The thickness of a film with (110) faces at which the density of states near the Fermi level of W (bcc) reaches 1.029 states/eV per atom, within 0.020 states/eV per atom, is determined from optB88-vdW calculations performed with Quantum ESPRESSO 7.5. The crystal structures were not relaxed in these calculations but taken from a prior relaxation with PBE. Only the settings 4.5, 6.8, 9 and 11.3 Å were accessible to the calculations.

A value of 0.692 states/eV per atom results from the initial calculation at 11.3 Å. The value from the first run at an extreme setting was found to be too low, which left settings on one side only. 9 Å was taken next and gave 0.730 states/eV per atom. Since the target has not yet been reached, the setting is moved further in the same direction to 6.8 Å, where 0.928 states/eV per atom is obtained. The change was in the correct direction yet insufficient. A run further along, at 4.5 Å, yields 1.020 states/eV per atom. The search is concluded at 4.5 Å, where 1.020 states/eV per atom meets the target. Four runs were performed in total.